# The density of states near the Fermi level of films that contain titanium: a screening for a specified value

Among 10 films that contain titanium, a crystal with a density of states near the Fermi level of 1.030 states/eV per atom, within 0.030 states/eV per atom, is sought. Candidates are calculated one after another with r2SCAN, using the unnamed plane-wave code.

The following table gives, for each candidate, the mean nearest-neighbour distance taken from earlier calculations.

\begin{tabular}{lrrr}
\hline
candidate & crystal structure & film & mean nearest-neighbour distance (Å) \\
\hline
Hf2TiC3(010) & Cmmm & 20.3 Å & 2.2273 \\
TiMo6(110) & C2/m & 8.6 Å & 2.5778 \\
TiAl(110) & P4/mmm & 8.0 Å & 2.7732 \\
TiIrO4(010) & Cmmm & 9.7 Å & 1.9266 \\
TiSi(010) & Pnma & 10.9 Å & 2.4514 \\
HfTiSi3Ge(100) & C2 & 6.4 Å & 2.5799 \\
TiTaSi2Ge2(100) & C2 & 4.2 Å & 2.5217 \\
TiW2CN2(11-20) & P-6m2 & 5.7 Å & 2.0564 \\
TiVC2(110) & P4/mmm & 4.2 Å & 2.0481 \\
Ti5WC6(100) & C2/m & 12.8 Å & 2.1082 \\
\hline
\end{tabular}

For films that contain titanium, the density of states near the Fermi level is mostly higher where the mean nearest-neighbour distance is larger, according to earlier results. This relation informs the selection.

The search starts with Hf2TiC3(010), for which the calculation gives 0.119 states/eV per atom. Because the result lies below the target, the choice falls on a crystal with a larger mean nearest-neighbour distance, namely TiAl(110) (2.7732 Å). The calculated value is 1.021 states/eV per atom. This satisfies the tolerance, so the crystal is the one sought. The search required two runs in total.